We wish to determine the pressure that brings the lattice parameter c of InB7N8 (Cmm2) to 4.519 Å, to within 0.001 Å. The calculations are made in CP2K 2026.2 with LDA. In the present case, a calculation can be run at 0, 2, 4 and 8 GPa only.

A first calculation is made at 2 GPa. The result is 4.538 Å. Our result is too high, and we use what is known to decide the next step. As pressure usually shortens the lattice parameters, the appropriate setting is 8 GPa. With it we obtain 4.520 Å. This lies within the tolerance, and we stop the search at this point.